Locating the strain along [010] under uniaxial stress at which VNi2 (Immm) attains a given Fermi velocity

For VNi2 (Immm), the strain along [010] under uniaxial stress is sought at which the Fermi velocity equals 3.35 ×10⁵ m/s to within 0.01 ×10⁵ m/s. The calculations employ optB88-vdW and were run in VASP. The geometries were not relaxed in the present calculations. They had been relaxed earlier with PBEsol. The available settings are limited to -3, -2, -1 and 0 %, and calculations at intermediate values are not possible.

The initial run was made at 0 % and produced 3.56 ×10⁵ m/s.
The first run used the setting at one end of the range, and its value came out too high. That leaves only the settings on one side, so -1 % is tried next. It gives 3.50 ×10⁵ m/s.
A straight line through the last two runs reaches the target at about -3.5 %. The nearest available setting is -3 %, which gave 3.35 ×10⁵ m/s.
The tolerance is met, and the search is accordingly closed.